The question here is at which strain along [11-20] under uniaxial stress the mean nearest-neighbour distance of TaB2 (P6/mmm) reaches 1.9847 Å, within 0.0008 Å, and calculations with r2SCAN in VASP 6.6.1 are used to answer it. The search is confined to the settings 0, +1.2, +2.4 and +3.6 %, since these are the only ones at which a run can be made.

At 0 %, the starting point, the result is 2.0017 Å. The search began at an end of the available settings, where the result proved too high. With every remaining option on the opposite side, the natural next step was +1.2 %, and it produced 1.9973 Å. A linear estimate from the last two results places the target at about +4.6 %, so the next run is made at +3.6 %, the closest setting available, and gives 1.9851 Å. The value is within the tolerance, so the search stops at this point.